**Setting the lattice parameter c of Sr3Hf2O7 (I4/mmm) by varying the pressure**

We seek the pressure at which Sr3Hf2O7 (I4/mmm) has a lattice parameter c of 20.779 Å. A deviation of 0.020 Å is accepted. The lattice parameter c is calculated with PET-MAD-S 1.6, using UPET 0.3.1. Runs are possible at 0, 2.5, 5, 7.5 and 10 GPa, and at no other setting.

A first calculation at 0 GPa yields 20.891 Å.

So far the result is too high. It is known that pressure usually shortens the lattice parameters. The search therefore moves to 5 GPa. The value there is 20.656 Å.

A linear estimate from the last two results points to about 2.4 GPa. We take the closest setting, 2.5 GPa, and obtain 20.772 Å.

This lies within the tolerance of the target, so the search ends.